Tuning the mean nearest-neighbour distance of FeCoNiPt (Pmmm) through the biaxial strain in the (001) plane

Which biaxial strain in the (001) plane gives FeCoNiPt (Pmmm) a mean nearest-neighbour distance of 2.58 Å? A result within 0.01 Å counts as a hit. Runs are made with PBE in VASP. The calculations can be done only at -0.75, 0, +0.75 and +1.5 %.

A first run at -0.75 % gives 2.56 Å. So far the result is too low. Since stretching a crystal usually moves its atoms apart, we move to 0 %. The result is 2.58 Å. This result matches 2.58 Å within the tolerance. So the search is complete.